Finding the strain along [0001] under uniaxial stress that gives GaBAs2 (R3m) the wanted mean nearest-neighbour distance

The task is to find the strain along [0001] under uniaxial stress at which the mean nearest-neighbour distance of GaBAs2 (R3m) reaches 2.1969 Å, within 0.0010 Å. We answer this with PBEsol calculations in GPAW 26.7.0. The settings we are able to run are -1.5, 0, +1.5 and +3 %, and no others.

The first setting is 0 %, which gives 2.1773 Å. We know that stretching a crystal usually moves its atoms apart. With the current value too low, that points towards +3 %, and the run there gives 2.1969 Å. This is within the tolerance of the target, so the search stops here.